Which thickness of a film with (010) faces brings the surface energy of TiVSi4 (Amm2) to 2.00 J/m²? We accept anything within 0.01 J/m². To find out, we run PBEsol in Quantum ESPRESSO. The catch is that runs exist for 3.5, 5.2, 6.9 and 8.6 Å and for nothing in between.

We start at 5.2 Å. The result is 2.15 J/m². We are above the target. To learn which way to move, we run at 3.5 Å. The result is 2.30 J/m². That step went the wrong way. So we go to the other side, to 6.9 Å. It gives 2.02 J/m². That step went the right way, but not far enough. So we go further, to 8.6 Å. It gives 2.00 J/m². That result falls inside the tolerance. The search ends here, with four runs in total.

Below is the full list of runs. Each row is one run, in the order it was made.

\begin{tabular}{lr}
\hline
thickness (Å) & surface energy (J/m²) \\
\hline
5.2 & 2.15 \\
3.5 & 2.30 \\
6.9 & 2.02 \\
8.6 & 2.00 \\
\hline
\end{tabular}